For Al3Ni (R-3m), the density should reach 7.27 g/cm³, within 0.08 g/cm³. The share of Al replaced by In needed is found with PET-OMat-S in UPET. Calculations are available only at 0, 33.3, 50, 83.3 and 100 %.

The first run, at 0 %, gives 4.01 g/cm³.

Too low at the end of the range: the first run leaves only one side to search. Running 50 % next gives 6.23 g/cm³.

The last two runs, joined by a straight line, point to about 73 %. At 83.3 %, the nearest available setting, the value is 7.12 g/cm³.

Right direction, not far enough: the next run, at 100 %, gives 7.52 g/cm³.

The neighbouring settings 83.3 % and 100 % bracket the target of 7.27 g/cm³, but neither result lies within the tolerance. The closest is 83.3 %, with 7.12 g/cm³. A straight line between the two results reaches the target at about 90 %.